Finding a crystal with a wanted surface energy among films with (11-20) faces

This search goes through 10 films with (11-20) faces looking for a surface energy of 0.45 J/m² within 0.10 J/m². The surface energy of each candidate comes from a separate PET-OMAD-S calculation in UPET. Each candidate's mean nearest-neighbour distance is known from previous calculations and is listed below.

| candidate | crystal structure | film | mean nearest-neighbour distance (Å) |
|---|---|---|---|
| Zn2PI(11-20) | P3m1 | 8.1 Å | 2.365 |
| Ti2NCl(11-20) | P-6m2 | 6.0 Å | 2.119 |
| IrMo(11-20) | WC type | 4.1 Å | 2.534 |
| NbN(11-20) | WC type | 8.8 Å | 2.135 |
| AlCu(11-20) | WC type | 8.3 Å | 2.467 |
| TiTaCN(11-20) | R3m | 6.1 Å | 2.048 |
| Ga2InBiAs2(11-20) | P3m1 | 8.6 Å | 2.550 |
| TaNbN2(11-20) | P-6m2 | 5.8 Å | 2.088 |
| Cd5Te4S(11-20) | R3m | 6.7 Å | 2.684 |
| NbC(11-20) | P6_3/mmc | 4.7 Å | 2.135 |

In earlier results for films with (11-20) faces, the surface energy was mostly lower where the mean nearest-neighbour distance was larger. We use that to pick the next candidate.

For NbC(11-20), the first candidate, we get 3.19 J/m². Above target. Going to a larger mean nearest-neighbour distance, we calculate IrMo(11-20) (2.534 Å) and get 3.03 J/m². We need to come down, so we try Cd5Te4S(11-20), whose mean nearest-neighbour distance of 2.684 Å is larger. The calculation gives 0.27 J/m². We need to go up, so we try Ga2InBiAs2(11-20), whose mean nearest-neighbour distance of 2.550 Å is smaller. The calculation gives 0.34 J/m². The search ends here without a match. Based on the results so far and the rule that guided the search, the wanted crystal should have a mean nearest-neighbour distance between 2.534 Å and 2.550 Å, but none of the untried candidates falls in that range. The closest result came from Ga2InBiAs2(11-20), at 0.34 J/m².